We determine the pressure for which the electronic permittivity of AgCl (rock salt) comes to 4.98, within 0.02, by a sequence of calculations with PBE in Quantum ESPRESSO. At settings other than 0, 2, 4, 6 and 8 GPa, no runs could be done.

At 6 GPa, the first calculation yields 5.36. Being too high, the result calls for a change of setting whose direction is not yet known. The run at 8 GPa gives 5.46. Drawing a straight line through the two most recent results gives an estimate of about -1.6 GPa. At the nearest available setting, 0 GPa, the value is 4.99. The result therefore agrees with the target of 4.98 within the tolerance, and no further run is needed.